Value of biaxial strain in the (001) plane giving a required density for CoAuSe4 (P2_1/c)

Which biaxial strain in the (001) plane gives CoAuSe4 (P2_1/c) a density of 8.23 g/cm³, within 0.02 g/cm³? This is determined with PBE in VASP. Runs are possible only at the following settings: -2, -1, 0, +1 and +2 %.

At −1 % the result is 8.13 g/cm³. The current value is too low. It is known that stretching a crystal usually lowers its density. The next setting is therefore −2 %, giving 8.22 g/cm³. This is within the tolerance. The search is complete after two runs.